The question is which of 10 crystals that contain nickel has a longitudinal speed of sound of 7.07 km/s. A tolerance of 0.10 km/s is allowed. Each candidate is calculated one at a time with PET-OMat-S in UPET 0.3.1.

The mean nearest-neighbour distances below are taken from earlier calculations, one per candidate.

<table>
<tr><th>candidate</th><th>mean nearest-neighbour distance (Å)</th></tr>
<tr><td>NiSnAs2 (R3m)</td><td>2.414</td></tr>
<tr><td>NiRuSi2 (Pmn2_1)</td><td>2.358</td></tr>
<tr><td>Ti4Ni4Si3Ge (Pm)</td><td>2.408</td></tr>
<tr><td>CoNiB2 (P2_1/m)</td><td>1.949</td></tr>
<tr><td>Zn2NiAuGe2 (R3m)</td><td>2.454</td></tr>
<tr><td>HfNiRuSi2 (I-4m2)</td><td>2.445</td></tr>
<tr><td>Fe2Co3NiO8 (R-3m)</td><td>1.936</td></tr>
<tr><td>Al3CoNiIr (P3m1)</td><td>2.511</td></tr>
<tr><td>NiPtRu2 (P-6m2)</td><td>2.594</td></tr>
<tr><td>Al9CoNi5 (R3)</td><td>2.433</td></tr>
</table>

Among crystals that contain nickel, a larger mean nearest-neighbour distance mostly goes with a lower longitudinal speed of sound. Earlier results show this. We use it to pick the next candidate.

We start with NiSnAs2. The result is 3.84 km/s.

The result lies below the target. So we move to a smaller mean nearest-neighbour distance. Fe2Co3NiO8, with 1.936 Å, gives 7.04 km/s.

This crystal meets the target of 7.07 km/s. The search stops here.